Using CP2K 2026.2 with PBEsol, a series of runs for LiPd (CsCl type) was made to locate the biaxial strain in the (001) plane that gives a mean nearest-neighbour distance of 2.546 Å to within 0.001 Å. At -1, 0, +1 and +2 %, and at no other setting, runs could be performed.

The first run, at 0 %, gives 2.551 Å. So far the result is too high, and stretching a crystal usually moves its atoms apart. The search therefore moves to -1 %, where the value is 2.546 Å. The result meets the target of 2.546 Å within the tolerance, which ends the search.